The question is at which strain along [111] under uniaxial stress the transverse strain of InFeCo2 (Heusler) reaches 0.26 %, within 0.05 %. I answered it with calculations using PET-OMat-S in UPET 0.3.1. The available runs are at -2, -1, +1 and +2 %, and computing at any other setting was not possible.

At +1 %, the first calculation comes out at -0.26 %. Here the physics helps: a crystal that is stretched in one direction usually shrinks across it. With the current value too low, the search moves to -2 %, giving 0.52 %.

A straight line through the last two runs reaches the target at about -1.0 %. The nearest available setting is -1 %, which gives 0.26 %. That matches 0.26 % within tolerance, so the search is done.